A target substitution energy among gallium-doped crystals that contain ruthenium

Among 9 gallium-doped crystals that contain ruthenium, we look for one with a substitution energy of 0.63 eV ± 0.03 eV. Candidates are calculated one by one with r2SCAN in VASP 6.6.1.

Each candidate's change in volume per atom is already available from earlier calculations, as shown here.

| candidate | crystal structure | defect | change in volume (%) |
|---|---|---|---|
| Ru4SiGe3 | R3 | Ga-doped, cell of 32 atoms | 0.4 |
| NbAlRu2 | Heusler | Ga-doped, cell of 32 atoms | 0.0 |
| TiNbAl2Ru4 | P4/mmm | Ga-doped, cell of 32 atoms | 0.1 |
| AlRu2Mo | Heusler | Ga-doped, cell of 32 atoms | 0.1 |
| TiAlRu2 | Heusler | Ga-doped, cell of 32 atoms | 0.0 |
| RuO2 | P4_2/mnm | Ga-doped, cell of 24 atoms | −0.3 |
| AlCuRu | half-Heusler | Ga-doped, cell of 24 atoms | 0.0 |
| Ru4Si3Ge | R3 | Ga-doped, cell of 32 atoms | −0.1 |
| RuSi | P2_13 | Ga-doped, cell of 32 atoms | 0.5 |

Earlier calculations on gallium-doped crystals that contain ruthenium show changes in volume per atom and substitution energies rising mostly together: a larger change in volume per atom tends to come with a higher substitution energy. The search relies on this.

Ga-doped Ru4Si3Ge is calculated first and gives −0.17 eV. To raise the value, the next choice has a larger change in volume per atom: Ga-doped TiNbAl2Ru4, with 0.1 %, giving 0.60 eV. This crystal is the match, and the search concludes.